Sought: a crystal among 14 single layers with an electron affinity of 4.2 eV, to within 0.1 eV. Calculations use LDA in GPAW, one candidate after another. The calculations start from structures already relaxed with rev-vdW-DF2.

From earlier calculations, the band gap of every candidate is already known.

```
candidate	band gap (eV)
MoS2	1.7
GeC	2.0
GeSnBi4Te8	0.7
GePbPBr	0.7
PbBi2Te4	0.9
As	1.6
GeSnPCl	1.1
GeSnTe2	0.8
PtSe2	1.3
BSb	0.3
Sn2SbS2I3	1.1
PbHClO	3.2
P	1.9
InBr	2.4
```

For single layers, earlier results show that the electron affinity is mostly smaller when the band gap is larger, so the next candidate is chosen with that in mind.

First up is PtSe2, with a result of 4.6 eV. Too high, so the search moves to a larger band gap. MoS2, at 1.7 eV, gives 4.4 eV. Linear estimate from the last two results: a band gap of about 2.1 eV. The closest remaining candidate is GeC, at 2.0 eV, giving 3.1 eV. Since the value is too low, P follows, with its smaller band gap of 1.9 eV. The result is 4.2 eV. It is therefore the crystal that was sought, and no further candidates need checking.